Among 10 films with (11-20) faces, we look for one whose electron affinity is 3.6 eV, to within 0.1 eV. Each candidate is calculated in turn with r2SCAN, using VASP 6.6.1.

For each candidate, the band gap is already known from previous calculations, and the table below gathers them.

| candidate | crystal structure | film | band gap (eV) |
|---|---|---|---|
| MgCdS2(11-20) | P3m1 | 10.2 Å | 2.9 |
| InAlSb2(11-20) | R3m | 6.7 Å | 0.4 |
| Hg3TeS2(11-20) | P3m1 | 8.8 Å | 1.0 |
| AlInAs2(11-20) | P3m1 | 10.4 Å | 1.5 |
| NaInSe2(11-20) | R-3m | 4.0 Å | 2.7 |
| Al2In3As5(11-20) | R3m | 8.4 Å | 1.5 |
| MnZn4Se5(11-20) | R3m | 8.2 Å | 1.6 |
| LuGaO3(11-20) | R3c | 10.8 Å | 3.4 |
| PdAs2O6(11-20) | P-31m | 4.9 Å | 2.0 |
| GaInSb2(11-20) | R3m | 8.9 Å | 0.9 |

Within films with (11-20) faces, earlier results show a larger band gap mostly paired with a smaller electron affinity, and this is what guides the choice here.

Starting with InAlSb2(11-20), we find an electron affinity of 4.6 eV.

Too high. Following the rule of thumb, we choose MnZn4Se5(11-20), whose band gap of 1.6 eV is larger, and find 3.9 eV.

A linear estimate from the last two results places the target near a band gap of 2.1 eV. The closest candidate left is PdAs2O6(11-20), with 2.0 eV. It yields 5.7 eV.

Contrary to the rule of thumb, PdAs2O6(11-20) lies further from the target. Evidently the band gap is not the whole story, and we continue. To bring the value down, we move to a larger band gap and take LuGaO3(11-20), at 3.4 eV. The calculation gives 3.5 eV.

This crystal satisfies the search, which ends here after four runs.